## Which of the crystals with the wurtzite structure reaches the wanted minimum direct gap

Task: among 12 crystals with the wurtzite structure, find one whose minimum direct gap is 5.0 eV, within 0.1 eV. The minimum direct gap comes from r2SCAN+D3(BJ)-ATM calculations in the unnamed plane-wave code, done one at a time. Known values of the volume per atom, from earlier calculations, are listed for each candidate below.

| candidate | volume per atom (Å³) |
|---|---|
| InAs | 28.158 |
| MgS | 22.398 |
| AlAs | 22.642 |
| AlN | 10.332 |
| GaP | 20.040 |
| ZnS | 19.368 |
| AlP | 20.360 |
| GaAs | 22.485 |
| InP | 25.477 |
| ZnO | 11.731 |
| GaN | 11.300 |
| CdS | 25.104 |

Earlier results for crystals with the wurtzite structure show that those with a larger volume per atom mostly have a smaller minimum direct gap. This guides the choice of the next candidate. The search starts with CdS, which gives 1.7 eV. The result is below the target. A crystal with a smaller volume per atom is next, AlN at 10.332 Å³, and it gives 4.9 eV. The result meets the target value 5.0 eV. This crystal is the one sought, found after two runs.